We want the biaxial strain in the (0001) plane at which LiTaO3 (R3c) has a density of 7.61 g/cm³, to within 0.02 g/cm³, and we find it with PBEsol calculations in VASP. Only -4.5, -3, -1.5 and 0 % are available as settings for the runs.

The first run, at -3 %, gives 7.76 g/cm³. Physics gives a clear hint here, since stretching a crystal usually lowers its density. As the value so far is too high, the next step is 0 %, which yields 7.44 g/cm³. A linear estimate from the last two runs points to about -1.6 %. The nearest setting we can use is -1.5 %, and it gives 7.60 g/cm³. This meets the target of 7.61 g/cm³ within the tolerance, so no further runs are needed. In all, the search took three runs.

Here is the full list of runs, set out in the order in which they were made.

```
strain (%)  density (g/cm³)
-3                     7.76
0                      7.44
-1.5                   7.60
```